Picking one of the sheets that contain antimony by its minimum direct gap

The question was which of 12 sheets that contain antimony had a minimum direct gap of 0.626 eV, within 0.040 eV. I calculated the minimum direct gap for one candidate at a time with r2SCAN+D4 in VASP. The mean nearest-neighbour distance of each candidate was already known from earlier calculations:

| candidate | form | mean nearest-neighbour distance (Å) |
|---|---|---|
| Sb2S3 | single layer | 2.702 |
| Sb2Se3 | 2 layers | 2.828 |
| InSbSe3 | 2 layers | 2.761 |
| Sb2AsPSe8 | single layer | 2.316 |
| BiSbTe3 | 3 layers | 3.060 |
| BiSbS3 | single layer | 2.732 |
| Sb2TeSe2 | single layer | 2.872 |
| Sb2TeSeS | 2 layers | 2.856 |
| Sb2AsPO8 | single layer | 1.676 |
| Bi2Sb2Te3Se3 | 2 layers | 2.896 |
| Sb2AsPS8 | single layer | 2.156 |
| Sb2Te3 | single layer | 3.029 |

In earlier results for sheets that contain antimony, the minimum direct gap was mostly smaller when the mean nearest-neighbour distance was larger, which I used to pick the next candidate.

I started with Sb2AsPSe8, which gave 0.746 eV. The result was above the target, so the next candidate needed a larger mean nearest-neighbour distance. I chose Sb2S3 (2.702 Å), which gave 1.168 eV. The step to Sb2S3 led away from the target, against expectation, so the mean nearest-neighbour distance did not tell the whole story. The search continued. Since the value was too high, I went for Bi2Sb2Te3Se3, with a larger mean nearest-neighbour distance of 2.896 Å. It came out at 0.618 eV. That matched the target of 0.626 eV within the tolerance, which made this crystal the answer.